Here we look for a crystal with a formation energy of -0.6588 eV/atom, within 0.0700 eV/atom, among 16 crystals that contain nitrogen. One candidate at a time is calculated with LDA using CP2K 2026.2. The table below collects the volume per atom for all candidates, known from earlier calculations.

```
candidate,volume per atom (Å³)
Hg3NF3 (Pm-3m),15.208
GaN (rock salt),9.285
ZnTeH4N2 (P2_1),12.116
Si3GeSn2N8 (Cc),12.323
Al4In2Sb5N (P3m1),26.836
AlGa3SbPN2 (Cm),17.009
AlGaIn2N4 (P-4m2),12.821
ScBN2 (Pmn2_1),8.412
ScInN2 (Pmc2_1),14.467
Sc6AlN7 (R-3m),10.481
B8AsN7 (Fmm2),9.741
Y2ScAlN4 (R-3m),11.713
AlB5N6 (Amm2),9.571
InB2N3 (P6_3/mcm),11.894
Sc2AlInN4 (P-4m2),13.198
Al2Ga3P2N3 (R3m),14.196
```

Earlier results for crystals that contain nitrogen show that those with a larger volume per atom mostly have a higher formation energy. We can use this to guide the choice.

To start, we calculate B8AsN7 and obtain -0.9703 eV/atom.

That falls short, so the next candidate is InB2N3, with a larger volume per atom of 11.894 Å³. Its result is -0.7721 eV/atom.

A straight line through the last two results puts the target at a volume per atom of about 13.125 Å³. Among the crystals left, Sc2AlInN4 comes nearest (13.198 Å³), and it gives -1.4188 eV/atom.

Contrary to expectation, Sc2AlInN4 moved the result away from the target. The volume per atom alone does not decide the outcome, and the search goes on. Because the result is too low, we choose AlGa3SbPN2, whose volume per atom of 17.009 Å³ is larger. Its result is -0.2872 eV/atom.

From the last two results, a linear estimate points to a volume per atom of roughly 15.758 Å³. We try Hg3NF3, whose volume per atom of 15.208 Å³ is nearest, and obtain -0.6763 eV/atom.

Here we have found the crystal we wanted, after five runs.